The aim is to identify, among 10 crystals that contain antimony, one whose estimated Vickers hardness equals 3.50 GPa within 0.09 GPa. Each candidate is calculated separately in UPET using PET-OMat-S. The following table lists the formation energy of the candidates, taken from previous calculations.

| candidate | structure | formation energy (eV/atom) |
|---|---|---|
| GaAlSb2 | P2/m | -0.0399 |
| AlIn2SbAs2 | Imm2 | -0.2175 |
| Ga4SbP3 | P6_3mc | -0.3061 |
| In6Sb3As2P | P3m1 | -0.1394 |
| In4SbAs2P | P-42m | -0.1783 |
| GaIn3Sb2As2 | Pmm2 | -0.1587 |
| Ga4SbAs2P | Pmm2 | -0.2816 |
| Ga3InSb4 | P3m1 | -0.1156 |
| AlIn4Sb2P3 | R3m | -0.1436 |
| In8SbAs2P5 | R3m | -0.1927 |

For crystals that contain antimony, previous results show a tendency for the estimated Vickers hardness to be lower where the formation energy is higher. This is used to guide the search.

Ga4SbAs2P is taken as the starting candidate, and its estimated Vickers hardness is found to be 5.57 GPa. With the value too high, Ga3InSb4 is chosen next for its higher formation energy of -0.1156 eV/atom. The calculation returns 3.46 GPa. This is close enough to the target of 3.50 GPa, and the search concludes with this crystal after two runs.